# Strain along [0001] under uniaxial stress and the volume per atom of BaTiNi2Sb2 (R3m)

Calculations with PBEsol in Quantum ESPRESSO are used to find the strain along [0001] under uniaxial stress at which BaTiNi2Sb2 (R3m) attains a volume per atom of 22.05 Å³, to within 0.02 Å³. Calculations are available only at the settings -2, -1, 0, +1 and +2 %.

At 0 %, the initial run gives 21.96 Å³. It is known that stretching a crystal usually gives it more volume. As the result so far is too low, the search moves to +1 %, where the value is 22.06 Å³. This value lies within the tolerance of the target, so the search stops here.